Which of 14 films that contain hydrogen has an electron affinity of 2.69 eV, within 0.10 eV? We calculate the electron affinity one candidate at a time with PBEsol in GPAW.

Earlier calculations provide the following band gaps for the candidates.

```
candidate        crystal structure                             film  band gap (eV)
AlH3(11-20)                   R-3c                            8.8 Å            2.1
CaH2(010)                     Pnma                            3.5 Å            3.2
SrH2(001)                     Pnma                            7.2 Å            2.9
NaLi2H3(10-10)               P-3m1                            5.3 Å            2.5
NaHS(110)                   P2_1/m                            8.7 Å            3.1
Ba2HF3(11-20)                  R3m                            8.7 Å            3.3
CuH(10-10)                wurtzite                            9.8 Å            0.5
NaH(001)                 rock salt                           21.5 Å            3.3
Sr2Ca2H7Br(010)                  –          14 Å, Br at the surface            3.0
LiTeH(110)                  Pmc2_1                           11.2 Å            2.2
Cs2HF(11-20)                  R-3m                            4.3 Å            2.5
Sr2PH(11-20)                  P3m1                            6.6 Å            1.0
CsKMnH6(110)                 F-43m                            9.0 Å            1.7
Si3H(111)                        –  9 Å, H-capped, H at the surface            1.0
```

For films that contain hydrogen, earlier results suggest that the electron affinity is mostly smaller where the band gap is larger, and the search follows this trend. The first result, for SrH2(001), is 1.39 eV. Since the value falls short, we try CsKMnH6(110), whose band gap is smaller at 1.7 eV. It gives 3.27 eV. The last two results point, on a straight line, to a band gap of about 2.1 eV. The nearest remaining crystal is AlH3(11-20), with 2.1 eV, giving 4.35 eV. The result for AlH3(11-20) breaks the rule of thumb, a reminder that the band gap is not the only factor. The search continues. To bring the value down, the search moves to a larger band gap and takes NaLi2H3(10-10) (2.5 eV), which gives 2.08 eV. The value is too low, and LiTeH(110), having a smaller band gap of 2.2 eV, is therefore examined. It gives 2.75 eV. With this result the crystal meets the target of 2.69 eV, and we stop after five runs.